What pressure brings the minimum direct gap of ZnSiN2 (R-3m) to a target value

To find the pressure at which the minimum direct gap of ZnSiN2 (R-3m) comes to 2.87 eV (within 0.01 eV), I ran PBEsol calculations in VASP 6.6.1. Keep in mind that calculations could only be done for 0, 2, 4, 6 and 8 GPa.

I began at 0 GPa and got 2.78 eV.

With the first run at the end of the range already too low, the search could only move one way. Running 2 GPa gave 2.83 eV.

The last two results, joined by a straight line, hit the target at roughly 3.6 GPa. So next is 4 GPa, giving 2.87 eV.

That matches 2.87 eV within tolerance, so the search is done.

The full list of runs, kept in the order they were carried out, is below.

```
pressure (GPa),minimum direct gap (eV)
0,2.78
2,2.83
4,2.87
```